At which biaxial strain in the (0001) plane does the density of Si7Sn3 (R3m) reach 3.81 g/cm³, within 0.01 g/cm³? Calculations with PET-OMat-S in UPET 0.3.1 can answer this. Runs were possible at a fixed set of settings only. These were -2.4, -1.6, -0.8 and 0 %.

A first calculation at 0 % gives 3.71 g/cm³. The current value is too low. Here the physics helps, since stretching a crystal usually lowers its density. The next setting is therefore -0.8 %. It gives 3.76 g/cm³.

A linear estimate from the last two results points to about -1.60 %. We run the closest setting, -1.6 %, and get 3.81 g/cm³. This is close enough to the target of 3.81 g/cm³. The search stops after three runs.